For ZnTe (wurtzite), the goal is a mean nearest-neighbour distance of 2.6103 Å within 0.0010 Å, and the strain along [0001] under uniaxial stress that gives it is sought through PBEsol calculations in VASP. Only the settings -3, -2, -1 and 0 % were available for the runs.

With the setting at 0 %, the first result is 2.6270 Å. The value so far is too high. Since stretching a crystal usually moves its atoms apart, the next setting is -1 %, which gives 2.6209 Å. Linear estimation from the last two runs gives about -2.7 %. At -3 %, the closest setting available, the result is 2.6002 Å. Drawing a straight line through the last two results puts the target at about -2.0 %. Of the available settings, -2 % is nearest, and it gives 2.6103 Å. Here the target of 2.6103 Å is met within the tolerance, after four runs in total.